We seek the pressure that brings the lattice parameter c of AlGa3B2N6 (Cm) to 6.9502 Å. The tolerance is 0.0050 Å. Calculations use MACE-MPA-0 in MACE 0.3.16. Calculations are available only at 0, 2.5, 5 and 10 GPa.

The search begins at 0 GPa, with a result of 6.9980 Å.

Because pressure usually shortens the lattice parameters, a result that is too high points to 2.5 GPa. That setting gives 6.9733 Å.

The last two runs suggest, by a straight line, about 4.8 GPa. The closest setting we can use is 5 GPa. It yields 6.9500 Å.

This value is close enough to 6.9502 Å. The search is complete after three runs.